The task is to find out at which biaxial strain in the (010) plane the minimum direct gap of Cs2PdI2F4 (C2/m) equals 0.49 eV, within 0.01 eV, using calculations with PBE in SIESTA. We can only run the calculations at the following settings: -1.2, 0, +1.2 and +2.4 %. Values in between are not available.

Our first run is at 0 %. It gives 0.53 eV. That is too high, and one run alone does not tell us which way to go, so we make a second run at +1.2 %. It gives 0.57 eV. Following a straight line through the last two runs, the target should be at about −1.2 %. So we try −1.2 %, the nearest available setting, and get 0.49 eV. This result is within the tolerance, and we are done after three runs.